## Dependence of the band gap of CdPbSeS (R3m) on pressure

For CdPbSeS (R3m), the pressure is adjusted until the calculated band gap lies within 0.01 eV of 0.47 eV. All runs use PBEsol in VASP 6.6.1. Runs can be performed at 0, 1, 2 and 4 GPa, and at no other setting.

Starting at 0 GPa, the result is 0.50 eV.
With 1 GPa, the next run gives 0.47 eV. This setting was chosen because the first run, made at the outermost available setting, gave a value above the target, which leaves settings on one side only.
The tolerance is met, and no further runs are needed. The search took two runs.